This experiment determines, with PBE in VASP 6.6.1, the pressure at which Hf3BC2 (I4/mmm) has a volume per atom within 0.1 Å³ of 12.2 Å³. No setting other than 0, 4, 8, 12 and 16 GPa can be used in the runs.

The first run is made at 8 GPa and gives 12.6 Å³. The current result is too high. It is known that pressure lowers the volume per atom, so the search moves to 12 GPa, where the value is 12.4 Å³.

Drawing a straight line through the two latest results puts the target near 16.0 GPa, so the next run is at 16 GPa. It gives 12.2 Å³. This meets the target of 12.2 Å³ within the tolerance, and the search stops here.